This search covers 14 crystals that contain silicon. The goal is a density of 5.068 g/cm³, within 0.100 g/cm³. Candidates are calculated one at a time with MACE-MPA-0 in MACE 0.3.16.

The following table gives the known mean atomic mass of every candidate.

| candidate | structure | mean atomic mass (u) |
|---|---|---|
| Mg4SiGeO8 | P3m1 | 23.3 |
| Ti2SiGe | C2/m | 49.1 |
| Si7C | P-4m2 | 26.1 |
| Ti2NiSi6 | Immm | 35.9 |
| Si3C5 | P-43m | 18.0 |
| Si4GeSnC2 | I-4 | 41.0 |
| HfSiSn2O8 | Pmmm | 47.7 |
| Co3Ni2Si10 | R-3m | 38.3 |
| MnSi2 | I4/mcm | 37.0 |
| CdSiCO | P3m1 | 42.1 |
| W2MoSi6 | C2/m | 70.2 |
| Co2NiMo2Si4 | P3m1 | 53.4 |
| Zr3Ti4MoSi8 | Pmm2 | 49.1 |
| Co2PdSi6 | P-3m1 | 43.6 |

We know something about crystals that contain silicon from earlier results. Their mean atomic mass and density mostly rise together. So a candidate with a higher mean atomic mass likely has a higher density. Co2NiMo2Si4 is calculated first. Its density is 6.388 g/cm³. Too high. We move to a lower mean atomic mass and choose Si4GeSnC2 (41.0 u). The result is 4.224 g/cm³. By a straight line through the last two results, we need a mean atomic mass of about 45.8 u. HfSiSn2O8 has 47.7 u, the nearest value left. Its result is 6.851 g/cm³. The last two results give a linear estimate. The target should lie at a mean atomic mass of about 43.2 u. Among those left, Co2PdSi6 is closest at 43.6 u. It yields 5.178 g/cm³. A straight line through the last two results puts the target at a mean atomic mass of about 43.3 u. Of the remaining candidates, CdSiCO comes nearest, with 42.1 u. It gives 4.998 g/cm³. The result is close enough to the target. This crystal is the answer.